Matching a required minimum direct gap within crystals that contain magnesium

Sought: one of 12 crystals that contain magnesium with a minimum direct gap of 2.7 eV, within 0.1 eV. Candidates are calculated one at a time with PBE+D3 in VASP 6.6.1. Structures were relaxed beforehand with PBE.

The candidates and their known mean atomic mass are as follows.

```
candidate	structure	mean atomic mass (u)
MgGe2PbN4	Cm	54.10
MgSiO3	R-3	20.08
MgZn5O6	P-4m2	37.27
Mg2GeSnO6	R3	33.59
MgZnO2	R3m	30.42
Mg2ZnCdO4	Amm2	36.30
MgCdSe2	P3m1	73.66
Mg2SnO4	Pbam	33.05
Mg2CdO3	P-3m1	34.84
CaMgS2	R-3m	32.13
MgCdTe2	R3m	97.98
MgZnO2	P4/mmm	30.42
```

The choice is guided by earlier results for crystals that contain magnesium: a higher mean atomic mass usually comes with a smaller minimum direct gap.

1. First candidate: MgGe2PbN4. Its minimum direct gap comes out as 1.4 eV.
2. The value falls short of the target, so the next candidate has a lower mean atomic mass. Mg2SnO4, at 33.05 u, gives 2.7 eV.

The result is within the tolerance. This crystal is the one sought, found after two runs.